So, for AlBAs2 (I2_12_12_1): which strain along [001] under uniaxial stress brings its mean nearest-neighbour distance to 2.1938 Å, to within 0.0007 Å? We'll work it out with r2SCAN, using VASP 6.6.1. The runs are limited to -3, -2, -1 and 0 %, with nothing in between.

Our first run is at 0 %, and it comes out at 2.2025 Å. The value so far is too high, and we know that stretching a crystal usually moves its atoms apart. That points us to -2 %, which gives 2.1951 Å. Right direction, not enough. Next we try -3 %, further along, and get 2.1917 Å. Neither -3 % nor -2 % gets within the tolerance of the target, even though 2.1938 Å falls between their results and there is no setting in between. Of the two, -2 % comes closest, at 2.1951 Å. Drawing a line between them, we'd expect to reach the target near -2.4 %.